Our target is a transverse speed of sound of 3.561 km/s, with a tolerance of 0.070 km/s, somewhere among 12 crystals that contain tin. We calculate the candidates one by one with r2SCAN in the unnamed code. We start from the mean nearest-neighbour distance of the candidates, taken from earlier calculations and collected in the table below.

<table>
<tr><th>candidate</th><th>structure</th><th>mean nearest-neighbour distance (Å)</th></tr>
<tr><td>Si4Ge5Sn</td><td>I-4m2</td><td>2.4327</td></tr>
<tr><td>KLaSn2O6</td><td>Pmm2</td><td>2.1831</td></tr>
<tr><td>NiAgSn2</td><td>P-3m1</td><td>2.6341</td></tr>
<tr><td>Ni3Cu3Sn2</td><td>P-6m2</td><td>2.5686</td></tr>
<tr><td>HfVSn2O8</td><td>Immm</td><td>1.9929</td></tr>
<tr><td>Si3Sn5</td><td>P-43m</td><td>2.6485</td></tr>
<tr><td>CoRu5Sn6</td><td>C2/m</td><td>2.6629</td></tr>
<tr><td>Si2Ge4SnPb</td><td>Cm</td><td>2.4706</td></tr>
<tr><td>SnO2</td><td>P4_2/mnm</td><td>2.0590</td></tr>
<tr><td>Si6GeSn5</td><td>P31m</td><td>2.4702</td></tr>
<tr><td>WSn2</td><td>P6_422</td><td>2.9040</td></tr>
<tr><td>CuPdSn2</td><td>P-3m1</td><td>2.6775</td></tr>
</table>

To choose the next candidate, the workflow relies on earlier results for crystals that contain tin: in these, a larger mean nearest-neighbour distance mostly comes with a lower transverse speed of sound.

1. We start with Si2Ge4SnPb, which gives 2.777 km/s.
2. That is too low, so the next candidate has a smaller mean nearest-neighbour distance: KLaSn2O6, with 2.1831 Å. It gives 3.870 km/s.
3. The result is above the target. We move to a crystal with a larger mean nearest-neighbour distance, Si4Ge5Sn at 2.4327 Å, and obtain 3.592 km/s.

This crystal therefore meets the target of 3.561 km/s, and the search is complete after three runs.